### The pressure needed for a given mean nearest-neighbour distance of Al2CoNi (P4/mmm)

For Al2CoNi (P4/mmm), the task is to find the pressure at which the mean nearest-neighbour distance comes to 2.377 Å, give or take 0.003 Å. The runs were done with LDA in Quantum ESPRESSO. Since the calculations can only be done at 0, 4, 8, 12 and 16 GPa, the question really comes down to which of these settings gets closest.

Starting at 0 GPa, the value is 2.432 Å.
The current result is too high, and pressure usually brings the atoms closer together. Putting those two together, the next setting to try was 4 GPa. It gave 2.416 Å.
A linear estimate from the last two runs suggests 13.8 GPa. I ran the nearest available setting, 12 GPa, and got 2.388 Å.
A straight line through the last two runs reaches the target at about 15.1 GPa. The nearest setting available is 16 GPa, which gives 2.376 Å.
That is within the tolerance, so the search stops here.

The table below collects all of these runs, in the sequence in which they were carried out.

| pressure (GPa) | mean nearest-neighbour distance (Å) |
|---|---|
| 0 | 2.432 |
| 4 | 2.416 |
| 12 | 2.388 |
| 16 | 2.376 |